This memo sets out a search among 11 crystals of four elements for a mean nearest-neighbour distance of 2.62 Å within 0.02 Å, calculating one candidate at a time with HSE06 in VASP. The mean atomic mass of each candidate is already known and is listed below.

```
candidate           mean atomic mass (u)
ZnAlSbSe (R3m)                     73.27
Ga3CuP2Te2 (P-4m2)                 73.73
CuAgBi2O4 (P-6m2)                  81.67
Be2Cd3Se4S (I-4m2)                 70.32
AlGaAg2S4 (I-42m)                  55.09
ZnCd3Se3S (Amm2)                   83.95
ZnCu2GeSe4 (I-42m)                 72.62
NbAg3Te3Se (Ima2)                 109.79
Ba2ZrSnO6 (Fm-3m)                  58.06
LaYAl2O6 (P-3m1)                   37.78
AlIn3Ag4Se8 (C2)                   89.67
```

Among crystals of four elements, a higher mean atomic mass has generally gone with a larger mean nearest-neighbour distance in earlier results, and the search is steered accordingly. Starting with CuAgBi2O4, the mean nearest-neighbour distance comes out at 2.05 Å. The value falls short of the target. We therefore moved to NbAg3Te3Se, whose mean atomic mass is higher at 109.79 u, and obtained 2.62 Å. This is the crystal sought, and the search ends after two runs.